**Tuning the minimum direct gap of Ta2Pb2O7 (Fd-3m) through the pressure**

Which pressure brings the minimum direct gap of Ta2Pb2O7 (Fd-3m) to 1.65 eV, within 0.01 eV? PBE calculations in ABINIT give the answer. Runs are possible only at 0, 3, 6 and 12 GPa.

At 0 GPa, the first run gives 1.67 eV.

Because the first run already sits at the end of the available range and its result is too high, the search continues on the one remaining side with 6 GPa, which yields 1.62 eV.

From the last two runs, a straight line points to about 2.4 GPa. Running at the nearest setting, 3 GPa, gives 1.65 eV.

This is within tolerance of the target, so the search ends.